The task is to find, among 13 crystals that contain zinc, a crystal with a density of 5.121 g/cm³ within 0.100 g/cm³. We use SevenNet-0 in SevenNet and treat the candidates one by one. The following table lists the mean atomic mass of each candidate, which is known beforehand.

| candidate | mean atomic mass (u) |
|---|---|
| ZnCd6Hg3Te8Se2 (C2) | 126.0 |
| Zn5TeSe4 (I-4m2) | 77.0 |
| Mg2Zn2SiSnO8 (C2/m) | 32.4 |
| MgZn2O3 (Imm2) | 33.8 |
| ZnCd2HgSe4 (P3m1) | 100.8 |
| ZnSiN2 (R3m) | 30.4 |
| ZnCd5S6 (P31m) | 68.3 |
| MgZnIn4S8 (F-43m) | 57.5 |
| ZnHgO2 (P-4m2) | 74.5 |
| ZnIn4HgO8 (F-43m) | 60.9 |
| ZnSbAsO (P4/nmm) | 69.5 |
| ZnTe (wurtzite) | 96.5 |
| Mg4ZnO5 (Immm) | 24.3 |

Among crystals that contain zinc, a higher mean atomic mass mostly goes with a higher density, as earlier results show. The search uses this relation to choose its candidates.

We begin with MgZnIn4S8, which gives 4.230 g/cm³. This result is too low, so we turn to a crystal with a higher mean atomic mass: Zn5TeSe4, whose mean atomic mass is 77.0 u. It gives 5.168 g/cm³. This is the crystal the search looks for, and the search ends after two runs.